Runs with PBEsol in GPAW 26.7.0 are used to find the biaxial strain in the (001) plane at which Ba2HfTiO6 (P4/mmm) reaches a mean nearest-neighbour distance of 2.193 Å. A deviation of up to 0.001 Å is accepted. We can run at -0.75, 0, +0.75 and +1.5 %. No other settings are possible.

A run at +0.75 % comes first. It gives 2.186 Å. The current value is too low. The next setting follows from physics, because stretching a crystal usually moves its atoms apart. We choose +1.5 %. It yields 2.193 Å. This is within the tolerance of the target, 2.193 Å. The search ends here, after two runs.